**Finding the thickness of a film with (110) faces that gives HgS (zinc blende) a target band gap**

For HgS (zinc blende), we search for the thickness of a film with (110) faces that gives a band gap of 0.29 eV within 0.05 eV, using vdW-DF-cx in VASP. We take the crystal structures from relaxations carried out with r2SCAN. Runs exist only at the following settings: 4.2, 8.3, 12.5 and 16.7 Å.

We start at 8.3 Å and obtain 0.72 eV.

Since the value is too high and one run gives no direction, the next run goes to 12.5 Å. It returns 0.45 eV.

The direction is right but the step is too small. A run further on, at 16.7 Å, gives 0.27 eV.

The result is close enough to the target, and no further run is needed.